The goal here is to find, among 10 crystals of space group I-4m2, one with a Young's modulus of 80.29 GPa, within 7.00 GPa. Candidates were calculated one after another with SevenNet-0 in SevenNet.

Earlier calculations give the following values of formation energy for the candidates.

```
candidate	formation energy (eV/atom)
In5Sb3P2	-0.1154
Hf2SiGeO8	-2.9197
Ti2SiGeO8	-2.5001
Zn3Se2S	-0.7448
HfCoNiSi2	-0.7857
SiGe	0.2943
ZrVIrSi2	-0.7797
Zr2SiGeO8	-2.8131
NbSi2BiO8	-2.2908
TiAl2Ir	-0.7671
```

Earlier results for crystals of space group I-4m2 show that those with a higher formation energy mostly have a lower Young's modulus. This guides the choice of the next candidate.

1. First in line is Zn3Se2S. Its Young's modulus is 65.05 GPa.
2. That is too low, so a crystal with a lower formation energy comes next: HfCoNiSi2, with a formation energy of -0.7857 eV/atom. It gives 122.04 GPa.
3. Too high, so we looked for a higher formation energy. The choice is TiAl2Ir, whose formation energy is -0.7671 eV/atom, and the result is 42.93 GPa.
4. Below the target, so the search turns to a lower formation energy. For ZrVIrSi2, with a formation energy of -0.7797 eV/atom, the result is 82.80 GPa.

So this is the crystal we were after, and no further candidates need checking.